Calculations with PET-OMat-S in UPET were run one candidate at a time to find which of 12 single layers had an in-plane Young's modulus of 65 N/m, within 5 N/m.

The mean nearest-neighbour distance of each candidate was already known from earlier calculations and is listed below.

```
candidate,mean nearest-neighbour distance (Å)
YTeI,3.063
AlB3N4,1.501
SbTeCl,2.924
VWTe4,2.719
GeC,1.868
VTe2,2.705
TlGeTe,2.744
In2TeSe,2.781
BiSbSe3,2.882
AlN,1.804
TiS2,2.430
HfTaSe4,2.629
```

Among single layers, earlier results indicated that the in-plane Young's modulus was mostly lower where the mean nearest-neighbour distance was larger. The search was guided by this.

The first candidate was AlN, whose in-plane Young's modulus came out at 106 N/m.

Because the last result was too high, TiS2, with a larger mean nearest-neighbour distance of 2.430 Å, was calculated next and gave 68 N/m.

That result matched 65 N/m within the tolerance, so the search stopped after two runs.